Matching a target Fermi velocity in P (Pm-3m) by varying the pressure

Which pressure gives P (Pm-3m) a Fermi velocity of 17.00 ×10⁵ m/s, within 0.02 ×10⁵ m/s? To find out, we ran r2SCAN+D3(BJ) calculations in the unnamed code at several settings. The calculations are restricted to the following settings: 0, 2.5, 5 and 10 GPa.

We begin at 0 GPa, which yields 16.57 ×10⁵ m/s. The starting setting was at one end of the range, and the value it produced is too low. This leaves only settings on one side to try. We therefore continue with 2.5 GPa, which yields 16.72 ×10⁵ m/s.

Drawing a straight line through the two most recent points gives roughly 7.2 GPa for the target. The closest setting we can use is 5 GPa, and it yields 16.84 ×10⁵ m/s. Based on a linear estimate through the last two runs, the target should lie at about 8.3 GPa. At 10 GPa, the nearest available setting, the result is 17.01 ×10⁵ m/s. Since this matches the target of 17.00 ×10⁵ m/s within the tolerance, no further runs are needed.